Among 10 crystals of four elements, a crystal with a volume per atom of 9.3 Å³, within 0.7 Å³, is sought. Candidates are calculated one after another with PBEsol, using VASP 6.6.1.

The table below gives the known mean atomic mass of every candidate.

| candidate | structure | mean atomic mass (u) |
|---|---|---|
| ScAlBi2O6 | R3m | 59 |
| MnIn2PbTe4 | I-42m | 125 |
| Al4NiCu2Pt | P4/mmm | 61 |
| ScGa2B3N6 | Cm | 25 |
| Ca8Sb4H2O | I4/mmm | 55 |
| W2SiGeO8 | P-4m2 | 50 |
| AuBiPI | R3m | 141 |
| YAlGa2N4 | Pm | 39 |
| MgZnSn2O4 | P3m1 | 49 |
| Li2La2Ti3O10 | I4/mmm | 35 |

For crystals of four elements, the volume per atom is mostly larger where the mean atomic mass is higher, according to earlier results. This relation informs the selection. The search starts with Al4NiCu2Pt, for which the calculation gives 13.0 Å³. Because the result lies above the target, the choice falls on a crystal with a lower mean atomic mass, namely YAlGa2N4 (39 u). The calculated value is 12.6 Å³. The result lies above the target. Moving to a lower mean atomic mass, the next candidate is ScGa2B3N6 (25 u), which gives 8.9 Å³. The crystal thus meets the target of 9.3 Å³, and the search concludes.